We wish to determine the pressure for which ScNbAs2 (P-6m2) has a volume per atom of 18.52 Å³, allowing a tolerance of 0.08 Å³. Each trial is a calculation with SevenNet-0+D3(BJ), carried out in SevenNet. Calculations are available only at the following settings: 0, 2.5, 5, 7.5 and 10 GPa.

At 10 GPa, the initial run gives 16.93 Å³.

We know from physics that pressure lowers the volume per atom. With the present value too low, the appropriate next setting is 5 GPa, and the calculation there gives 17.77 Å³.

A straight line through the last two runs reaches the target at about 0.5 GPa. The nearest available setting is 0 GPa, which gives 18.57 Å³.

The result is within the tolerance, so the target of 18.52 Å³ is met and no further runs are needed.

For reference, the table below lists every run described above, in the order in which it was made.

```json
[
  {"pressure (GPa)": 10, "volume per atom (Å³)": 16.93},
  {"pressure (GPa)": 5, "volume per atom (Å³)": 17.77},
  {"pressure (GPa)": 0, "volume per atom (Å³)": 18.57}
]
```